Which of 12 crystals of three elements has a density of 2.107 g/cm³, within 0.200 g/cm³? We calculate the density with PBE+D3(BJ) in CP2K, one candidate after another. The table below lists the known mean atomic mass of every candidate.

```
candidate,structure,mean atomic mass (u)
Bi4S3O3,C2,98.01
ZnPbTe2,P-6m2,131.94
TlSbO2,P4mm,89.53
Al4As3P,I-42m,45.46
CsAs4F13,I-4,37.75
Au2IBr,Amm2,150.19
Rb3LiGe4,Pnma,69.23
AlGa2Sb3,P6_3mc,88.62
Zn2SeS,Pmn2_1,60.45
BPS4,I222,28.34
In2CdSe4,I-42m,93.99
Si2Ge5C5,Pm,39.95
```

Earlier results for crystals of three elements show that those with a higher mean atomic mass mostly have a higher density. This guides the choice of candidates. For the first candidate, In2CdSe4, the calculation yields 5.486 g/cm³. This is too high, so we turn to a crystal with a lower mean atomic mass: BPS4, with 28.34 u, which gives 2.236 g/cm³. The result matches the target within the tolerance, which identifies this crystal as the one sought.